**Films with (100) faces that contain oxygen: selection by ionisation energy**

Calculations with LDA in VASP, made for one candidate at a time, are used to identify which of 14 films with (100) faces that contain oxygen has an ionisation energy of 5.3 eV, within 0.1 eV. Values of the mean nearest-neighbour distance, taken from earlier calculations, are shown for every candidate in the table.

<table>
<tr><th>candidate</th><th>crystal structure</th><th>film</th><th>mean nearest-neighbour distance (Å)</th></tr>
<tr><td>HfSnO4(100)</td><td>Cmmm</td><td>13.4 Å</td><td>2.009</td></tr>
<tr><td>Bi2TeO2(100)</td><td>I4/mmm</td><td>7.9 Å</td><td>2.340</td></tr>
<tr><td>Ga2O3(100)</td><td>C2/m</td><td>17.7 Å</td><td>1.851</td></tr>
<tr><td>Ga3InO6(100)</td><td>–</td><td>12 Å, In at the surface</td><td>1.863</td></tr>
<tr><td>ZrHfO4(100)</td><td>Pmmn</td><td>7.1 Å</td><td>1.997</td></tr>
<tr><td>Ba2Cu2O3(100)</td><td>–</td><td>13 Å, Ba at the surface</td><td>1.958</td></tr>
<tr><td>Zr2TeSO2(100)</td><td>P2_1</td><td>5.8 Å</td><td>2.193</td></tr>
<tr><td>SnSiO4(100)</td><td>P-42_1m</td><td>6.7 Å</td><td>1.781</td></tr>
<tr><td>SiO2(100)</td><td>P4_12_12</td><td>4.9 Å</td><td>1.623</td></tr>
<tr><td>Hf3Sn2O10(100)</td><td>–</td><td>9 Å, Sn at the surface</td><td>2.062</td></tr>
<tr><td>Hf3Ti2O10(100)</td><td>–</td><td>9 Å, Ti at the surface</td><td>1.962</td></tr>
<tr><td>ZrO2(100)</td><td>P4_2/nmc</td><td>8.9 Å</td><td>2.050</td></tr>
<tr><td>BaCu2PbO3(100)</td><td>–</td><td>13 Å, Pb at the surface</td><td>1.952</td></tr>
<tr><td>AlGa3O6(100)</td><td>–</td><td>12 Å, Al at the surface</td><td>1.841</td></tr>
</table>

Among films with (100) faces that contain oxygen, a larger mean nearest-neighbour distance has mostly gone with a lower ionisation energy in earlier results. The choice of candidate follows this.

1. The search starts with Ga2O3(100), whose ionisation energy is found to be 7.3 eV.
2. Because the last result is too high, ZrO2(100) is chosen next for its larger mean nearest-neighbour distance, 2.050 Å. It yields 5.4 eV.

This crystal is therefore the one sought, and the search ends.